# Search for the share of Al replaced by In that gives Al3GaO6 (Pm) a target band gap

For Al3GaO6 (Pm), the share of Al replaced by In is varied until the band gap equals 1.339 eV within 0.100 eV. All runs use PBEsol in Quantum ESPRESSO. No settings other than 0, 33.3, 66.7 and 100 % are available for runs.

The first run is made at 33.3 %. Result: 2.519 eV. The result exceeds the target. To learn the direction, a second run is made at 66.7 %. It gives 1.276 eV.

With this, the target of 1.339 eV is matched within the tolerance. The search ends here. By interpolation, the exact target of 1.339 eV corresponds to about 65.0 %.